**Finding the biaxial strain in the (001) plane that gives Sr2HfTiO6 (I4/m) the volume per atom I want**

To find the biaxial strain in the (001) plane at which Sr2HfTiO6 (I4/m) has a volume per atom of 13.48 Å³ (within 0.03 Å³), I ran a series of PET-OMat-S calculations with UPET 0.3.1. We can run the calculation at 0, +1.2, +2.4 and +3.6 % and at no other setting.

A first calculation at +3.6 % comes out at 13.74 Å³. The value so far is too high, and since stretching a crystal usually gives it more volume, the next setting to try is +1.2 %, which gives 13.27 Å³. Drawing a straight line through the two most recent points puts the target near +2.3 %, so the next run is at +2.4 %, the closest setting available, and it yields 13.50 Å³. That meets the target within the tolerance, so we can stop here.